Exercise: tuning the density of AlP (zinc blende) through the share of P replaced by As

The density of AlP (zinc blende) depends on the share of P replaced by As. We look for the share of P replaced by As at which it equals 3.3 g/cm³, within 0.1 g/cm³. All runs use PBEsol in VASP 6.6.1. The allowed settings are 0, 16.7, 66.7, 83.3 and 100 %, and no others.

At 0 %, the calculation gives 2.4 g/cm³. A first result below the target at the outermost setting leaves only one direction open. The search therefore turns to 16.7 % and finds 2.6 g/cm³. The value moved toward the target without reaching it. So we go further, to 66.7 %. The result is 3.3 g/cm³. This lies within the tolerance, so we are done.